The question is at which biaxial strain in the (010) plane the strain normal to the plane of Mg7ZnO8 (P2/m) reaches -0.954 %, within 0.200 %. Calculations with rigid-ion Morse in LAMMPS answer it. No runs can be made at settings other than -3, -1.5, +1.5 and +3 %.

The search starts at -3 %. The result is 2.222 %.

Status: the value is too high. Known relation: a crystal that is stretched in a plane usually gets thinner across it. Next setting: +1.5 %. Result: -0.923 %.

This matches the target of -0.954 % closely enough. The search ends.